Adjusting strain along [100] under uniaxial stress to reach a chosen transverse strain in BaSrTi2O6 (P4/mmm)

Target: a transverse strain of 0.31 % for BaSrTi2O6 (P4/mmm), within 0.06 %. To get there, the strain along [100] under uniaxial stress is changed and each run is calculated in UPET with PET-OMAD-S. Calculations are limited to -2.4, -1.2, +1.2 and +2.4 %.

The first setting tried is +2.4 %, which gives −0.52 %. A crystal that is stretched in one direction usually shrinks across it. With the value too low, that points to +1.2 % as the next setting. Result: −0.27 %. Drawing a straight line through the two latest results points to roughly −1.6 %. At −1.2 %, the nearest setting, the value is 0.28 %. Target reached, and the search ends after three runs.

For reference, here is the full list of runs so far, oldest first.

```
strain (%),transverse strain (%)
2.4,-0.52
1.2,-0.27
-1.2,0.28
```